**Finding the strain along [110] under uniaxial stress that gives Ba4ScTa2SbO12 (P4/mmm) a wanted density**

We want to find the strain along [110] under uniaxial stress at which the density of Ba4ScTa2SbO12 (P4/mmm) reaches 7.456 g/cm³, within 0.008 g/cm³. To answer this, we run calculations with PBEsol in the unnamed code. Our runs are limited to the settings -2, -1, 0, +1 and +2 %.

At 0 %, our first run yields 7.391 g/cm³. The current value is too low, and stretching a crystal usually lowers its density. The next setting is therefore -1 %. It returns 7.433 g/cm³. Drawing a straight line through the last two results, we place the target at about -1.5 %. At -2 %, the nearest setting we can use, the result is 7.473 g/cm³. The target of 7.456 g/cm³ lies between the results for -2 % and -1 %, two neighbouring settings, but neither result falls within the tolerance. The closest is -2 %, with 7.473 g/cm³. A straight line between the two results reaches the target at about -1.6 %.